To see where the volume per atom of VPt (Pmma) comes to 14.072 Å³ within 0.020 Å³, I varied the strain along [100] under uniaxial stress and calculated each case with PBEsol in GPAW. Of all the settings, only 0, +1.2, +2.4 and +3.6 % are open to me for runs.

The first calculation was at 0 %. It came out at 13.843 Å³. The value so far was too low. Since stretching a crystal usually gives it more volume, I knew which side to go to, and the next run at +2.4 % gave 14.017 Å³.

A linear estimate from the two latest runs gives about +3.2 %. The nearest available setting is +3.6 %, and there the result was 14.109 Å³. I ended without a setting that works. +2.4 % and +3.6 % are adjacent settings whose results bracket 14.072 Å³, yet both miss the tolerance. +3.6 % comes closest at 14.109 Å³, and interpolating linearly puts the target near +3.1 %.